How the pressure sets the lattice parameter c of Cd3Te2Se (P-3m1)

The question is simple: for which pressure does the lattice parameter c of Cd3Te2Se (P-3m1) come to 10.162 Å, within a margin of 0.010 Å? Calculations with PBEsol in Quantum ESPRESSO supply the answer. Only certain settings are open to the calculations here, namely 0, 1.5, 3 and 4.5 GPa.

The first run, at 0 GPa, gives 10.306 Å.
So far the value is too high. Since pressure usually shortens the lattice parameters, the next setting to try is 1.5 GPa, which gives 10.229 Å.
The linear estimate from the two latest runs is about 2.8 GPa. Running at 3 GPa, the nearest possible setting, gives 10.160 Å.
The result is within the tolerance, so the search finishes after three runs.